## Selecting among crystals of space group Cc by Young's modulus

The task is to find a crystal with a Young's modulus of 106 GPa, within 4 GPa, among 12 crystals of space group Cc. Each candidate is calculated separately with MACE-MPA-0 in MACE 0.3.16. The following table gives the mean nearest-neighbour distance of the candidates. The values come from earlier calculations.

| candidate | mean nearest-neighbour distance (Å) |
|---|---|
| Ag2PbTe3 | 2.80 |
| NiPd3Ge4 | 2.48 |
| Li2HgSiTeSe3 | 2.45 |
| Ca2MgSe3 | 2.69 |
| CuAgAsS3 | 2.32 |
| SiSnN2O | 1.75 |
| ScBS2O | 1.71 |
| ScBSO2 | 1.62 |
| Ca2MgTe3 | 2.91 |
| SiCO4 | 1.43 |
| ThPbI2Br4 | 2.93 |
| HfGeN2O | 1.85 |

Among crystals of space group Cc, a larger mean nearest-neighbour distance has in earlier results mostly gone together with a lower Young's modulus. The search draws on this tendency. Starting with ThPbI2Br4, we obtain 14 GPa. The result falls short of the target. We therefore turn to HfGeN2O, whose mean nearest-neighbour distance of 1.85 Å is smaller. Its value is 59 GPa. Since the value is too low, the next candidate should have a smaller mean nearest-neighbour distance. For SiCO4 (1.43 Å), the result is 116 GPa. A linear estimate gives a mean nearest-neighbour distance of about 1.50 Å for the target. Of the candidates left, ScBSO2 lies closest, at 1.62 Å. It gives 119 GPa. Against the rule of thumb, ScBSO2 lies further from the target than before. The mean nearest-neighbour distance is therefore not the only influence. The search goes on. The next candidate, SiSnN2O, has a larger mean nearest-neighbour distance of 1.75 Å, since the last result was too high. It gives 109 GPa. With this result the target is met within the tolerance. This crystal is the answer, and the search took five runs.